# Finding a crystal with a chosen minimum direct gap among crystals that contain gallium

Here we ask which of 11 crystals that contain gallium comes within 0.1 eV of a minimum direct gap of 0.7 eV. Calculations with rSCAN in VASP 6.6.1 are run for one candidate after another. The structures used here come from an earlier relaxation with r2SCAN.

The following table gives the known mean atomic mass for every candidate.

\begin{tabular}{lrr}
\hline
candidate & structure & mean atomic mass (u) \\
\hline
AlGa2As2P & Imm2 & 57.9 \\
Ga4GeO8 & C2/m & 36.9 \\
Ga5InN6 & Cm & 45.6 \\
GaGe2SbTe5 & Cm & 108.3 \\
ScGa2InO6 & R3 & 39.5 \\
AlGaIn6S8 & Amm2 & 65.1 \\
Ga2In3As3P2 & R3m & 77.1 \\
GaAlN2 & P3m1 & 31.2 \\
Al2Ga2InN5 & R3m & 37.8 \\
GaIn3Cd2O8 & R-3m & 54.8 \\
Al2Ga2SbP3 & Pm & 51.0 \\
\hline
\end{tabular}

Earlier results for crystals that contain gallium show that those with a higher mean atomic mass mostly have a smaller minimum direct gap. We use this to guide the choice among the candidates.

1. The first candidate is Ga5InN6, and its minimum direct gap comes out at 1.6 eV.
2. Too high. The next candidate should have a higher mean atomic mass, so we pick AlGaIn6S8, with 65.1 u, and get 1.1 eV.
3. From a straight line through the previous two results, the target should sit at a mean atomic mass near 80.7 u. The best match left is Ga2In3As3P2, whose mean atomic mass is 77.1 u, and it gives 0.5 eV.

So the search ends without a match. Going by the results so far and the rule that guided the search, the crystal we want should have a mean atomic mass between 65.1 u and 77.1 u, but none of the untried candidates falls in that range. The closest result was that of Ga2In3As3P2, at 0.5 eV.